A target formation energy among crystals that contain cadmium

Using PBE in Quantum ESPRESSO 7.5, we calculate the formation energy of 9 crystals that contain cadmium one at a time until one comes to -1.190 eV/atom, within 0.050 eV/atom. The table below gives the mean nearest-neighbour distance for each candidate, as obtained in earlier calculations.

| candidate | structure | mean nearest-neighbour distance (Å) |
|---|---|---|
| V2CdP4O14 | P-1 | 1.613 |
| In3Cd2Ag3 | P-6m2 | 2.998 |
| Ti2ZnCdSe2C2 | Pmm2 | 2.163 |
| CdPbS2 | R3m | 2.643 |
| GaInCdO4 | Imma | 2.084 |
| ZnCdTe2 | I-42d | 2.729 |
| MgZnCd2Co2O6 | Cm | 2.010 |
| ZnCdO2 | Cm | 2.053 |
| In2CdSe4 | I-4 | 2.644 |

For crystals that contain cadmium, earlier results suggest that the formation energy is mostly higher where the mean nearest-neighbour distance is larger. We let this guide the search. Ti2ZnCdSe2C2 goes first, with a formation energy of -0.146 eV/atom. To bring the result down, we choose V2CdP4O14, whose mean nearest-neighbour distance is smaller at 1.613 Å. The calculation gives -2.122 eV/atom. A linear estimate from the last two results places the target near a mean nearest-neighbour distance of 1.872 Å. The closest remaining candidate is MgZnCd2Co2O6, at 2.010 Å, which gives -1.171 eV/atom. At -1.171 eV/atom, the value for MgZnCd2Co2O6 meets the target of -1.190 eV/atom, and we stop after three runs.